The question in this part is which of 12 crystals of space group Pm-3m has a degree of spin polarisation near the Fermi level of 75.98 %, within 3.00 %, where the degree of spin polarisation near the Fermi level is calculated for one candidate at a time with PBE in the unnamed plane-wave code.

From earlier calculations, the mean nearest-neighbour distance is available for every candidate, as shown in the following table.

```json
[
  {"candidate": "Eu3CoO4", "mean nearest-neighbour distance (Å)": 2.456},
  {"candidate": "GaFe3C", "mean nearest-neighbour distance (Å)": 2.036},
  {"candidate": "Pr3InC", "mean nearest-neighbour distance (Å)": 2.732},
  {"candidate": "Pr3AlC", "mean nearest-neighbour distance (Å)": 2.699},
  {"candidate": "Mn3GaC", "mean nearest-neighbour distance (Å)": 2.061},
  {"candidate": "CaNi3C", "mean nearest-neighbour distance (Å)": 2.142},
  {"candidate": "Mn4P", "mean nearest-neighbour distance (Å)": 2.334},
  {"candidate": "LiNi3C", "mean nearest-neighbour distance (Å)": 2.033},
  {"candidate": "Co3HgC", "mean nearest-neighbour distance (Å)": 2.084},
  {"candidate": "Pr3CdC", "mean nearest-neighbour distance (Å)": 2.734},
  {"candidate": "Pr3GaC", "mean nearest-neighbour distance (Å)": 2.686},
  {"candidate": "Eu3CdO4", "mean nearest-neighbour distance (Å)": 2.520}
]
```

Previous results for crystals of space group Pm-3m reveal a tendency for a larger mean nearest-neighbour distance to accompany a higher degree of spin polarisation near the Fermi level, and the candidates were chosen with this in mind.

1. I started with GaFe3C, and its degree of spin polarisation near the Fermi level comes out as 53.53 %.
2. This is too low, so the next candidate should have a larger mean nearest-neighbour distance: Mn4P, with a mean nearest-neighbour distance of 2.334 Å, which gives 6.17 %.
3. Contrary to the rule of thumb, the result for Mn4P went away from the target, showing that the mean nearest-neighbour distance is not all that counts, and so the search carries on. Because the last result is too low, Pr3CdC was taken next, as its mean nearest-neighbour distance of 2.734 Å is larger, and the calculation gives 76.35 %.

This meets the target of 75.98 % within the tolerance, so the search ends with this crystal after three runs.